r2SCAN calculations in VASP 6.6.1, one candidate at a time, are used to find which of 12 crystals of space group I-4m2 that contain selenium reaches a band gap of 1.5 eV within 0.1 eV. Structures were relaxed beforehand with PBE. For guidance, the mean atomic mass of each candidate is listed:

| candidate | mean atomic mass (u) |
|---|---|
| ZnHg4Se5 | 126.26 |
| Mg5Se3S2 | 42.26 |
| Hg5Se3S2 | 130.40 |
| Zn5Se3S2 | 62.79 |
| Cd5Se3S2 | 86.31 |
| Zn4CdSe5 | 76.88 |
| Zn5Te3Se2 | 86.76 |
| Cd5TeSe2S2 | 91.17 |
| ScSnSe2I | 89.70 |
| ScBSe3 | 58.54 |
| Cd5TeSe4 | 100.55 |
| Mg5TeSe4 | 56.50 |

Among crystals of space group I-4m2 that contain selenium, a higher mean atomic mass has mostly gone with a smaller band gap in earlier results, and this guides the search. We start with Cd5TeSe2S2, whose band gap comes out as 0.9 eV. To raise the result, the next candidate has a lower mean atomic mass: Zn4CdSe5 at 76.88 u, yielding 1.5 eV. This is the crystal sought, found after two runs.